The biaxial strain in the (100) plane at which the volume per atom of Co2CuRu (Cm) reaches 11.675 Å³, within 0.050 Å³, was sought by calculations at the PBE level with Quantum ESPRESSO 7.5. Calculations can be performed only at the following settings: -3, -1.5, 0, +1.5 and +3 %.

Initially, +1.5 % was used, and 12.277 Å³ was obtained. So far the result is too high. It is known that stretching a crystal usually gives it more volume. Accordingly, −1.5 % is chosen as the next setting, and 11.777 Å³ is obtained. The last step went in the right direction but not far enough. The next run was therefore made further on, at −3 %, and gave 11.531 Å³. No setting is found that meets the tolerance. The results for the neighbouring settings −3 % and −1.5 % enclose the target of 11.675 Å³ without reaching it closely enough. The best result, 11.777 Å³, is recorded for −1.5 %. Linear interpolation gives about −2.1 % as the point where the target would be met.

The runs are summarized below in chronological order.

```json
[
  {"strain (%)": 1.5, "volume per atom (Å³)": 12.277},
  {"strain (%)": -1.5, "volume per atom (Å³)": 11.777},
  {"strain (%)": -3, "volume per atom (Å³)": 11.531}
]
```